The biaxial strain in the (010) plane at which Si2N2O (Cmc2_1) attains a specified minimum direct gap

At which biaxial strain in the (010) plane does the minimum direct gap of Si2N2O (Cmc2_1) reach 5.3 eV, within 0.1 eV? This is determined here through PBEsol+D3 calculations in GPAW 26.7.0. All calculations start from geometries previously relaxed with PBEsol. Calculations are available only at the following settings: -3, -2, -1 and 0 %.

Starting at 0 %, the value obtained is 5.1 eV. An extreme setting was used for the first run, and the resulting value fell short of the target. The remaining settings all lie on one side of it. Of these, -2 % came next and gave 5.5 eV. The straight line through the previous two results meets the target at about -1.0 %. Taking the nearest available setting, -1 %, the value obtained is 5.3 eV. The value is sufficiently close to the target of 5.3 eV, and the search is complete after three runs.